This search aimed to find the biaxial strain in the (0001) plane that brings the density of Sc2P3H3O9 (P6_3/m) to 2.13 g/cm³, within 0.01 g/cm³. All runs used PBE in the unnamed plane-wave code. Only the settings 0, +1.2, +2.4 and +3.6 % were available for the runs.

At 0 %, the first calculation gave 2.22 g/cm³. Because stretching a crystal usually lowers its density and the last result was too high, the next setting followed directly: +1.2 %. Its run gave 2.17 g/cm³. A straight line through the last two runs reached the target at about +2.2 %. The nearest available setting was +2.4 %, which gave 2.13 g/cm³. With that, the target was met and the search was closed.